**Finding the pressure that gives CaHfSO2 (P4/mmm) a chosen minimum direct gap**

The aim is to find the pressure for which CaHfSO2 (P4/mmm) has a minimum direct gap of 2.786 eV, with a tolerance of 0.005 eV. Each run is a calculation with PBE in GPAW. Results can be looked up for the settings 0, 3, 6 and 9 GPa, but not for any intermediate setting.

A first calculation at 0 GPa yields 2.796 eV. With the first run at the edge of the range and its value too high, there is just one direction left. We continue with 6 GPa and obtain 2.740 eV. Since the results at 0 GPa and 6 GPa bracket the target, we try 3 GPa, which lies between them, and get 2.770 eV. The closest result is 2.796 eV, obtained with 0 GPa. That setting and its neighbour form the pair 0 GPa and 3 GPa, whose results bracket 2.786 eV without either falling within the tolerance. A straight line between them meets the target at approximately 1.2 GPa.